We look for the biaxial strain in the (001) plane that gives Na4Au3 (Cmmm) a volume per atom of 20.042 Å³, to within 0.030 Å³, using PBEsol in VASP. The only settings we can calculate are -0.5, 0, +0.5 and +1 %.

Starting point +1 %. Result: 20.399 Å³. The value so far is too high. Since stretching a crystal usually gives it more volume, the next run moves to +0.5 %, which gives 20.220 Å³. The linear estimate from the last two runs points to 0.00 %. We run at 0 %, the closest setting we have, and get 20.045 Å³. That is within the tolerance. The search takes three runs in total.

Here are the runs from this entry, in the order they ran.

| strain (%) | volume per atom (Å³) |
|---|---|
| 1 | 20.399 |
| 0.5 | 20.220 |
| 0 | 20.045 |